Which strain along [100] under uniaxial stress gives LaHfNO2 (I2_12_12_1) a density of 8.931 g/cm³, within 0.005 g/cm³? We address this with PBEsol calculations in VASP. Calculations are available only at -1, -0.5, 0, +0.5 and +1 %.

At +0.5 %, the first calculation yields 8.857 g/cm³.

The result to date is too low. The next step follows from the fact that stretching a crystal usually lowers its density. Setting −0.5 % gives 8.906 g/cm³.

Fitting a straight line to the last two points gives roughly −1.01 %. The nearest setting we can use is −1 %. It returns 8.931 g/cm³.

The result 8.931 g/cm³ at −1 % lies within the tolerance. The search ends after three runs.